# Searching single layers that contain iodine for a target electron affinity

Which of 11 single layers that contain iodine has an electron affinity of 3.70 eV, within 0.07 eV? To find out, we calculate the electron affinity with r2SCAN in VASP 6.6.1 for one candidate after another.

The table below lists the band gap of each candidate, taken from earlier calculations.

```
candidate,band gap (eV)
ZnI2,2.458
GeSnPI,1.204
Cd2I2BrCl,2.978
KI,4.797
Cd2I3Cl,2.730
GeI2,2.405
HfTe2I2,1.391
CuI,2.616
ZrI2,0.520
BiSbI6,2.572
ThTe2I2,1.756
```

In earlier results for single layers that contain iodine, the electron affinity was mostly smaller when the band gap was larger. The next candidate is chosen with this in mind. The search begins with CuI, and the result is 2.34 eV. The value lies below the target. The next candidate, GeSnPI, has a smaller band gap of 1.204 eV and yields 4.13 eV. A straight line through the two latest results meets the target at a band gap of about 1.543 eV, so the next candidate is HfTe2I2, at 1.391 eV. It yields 4.12 eV. The value is too high, which points to a larger band gap. The next choice, ThTe2I2 at 1.756 eV, yields 3.97 eV. A straight line through the last two results puts the target at a band gap of about 2.413 eV. Of the remaining candidates, GeI2 comes nearest (2.405 eV), and it gives 3.69 eV. This is the crystal we were looking for, and the search ends here.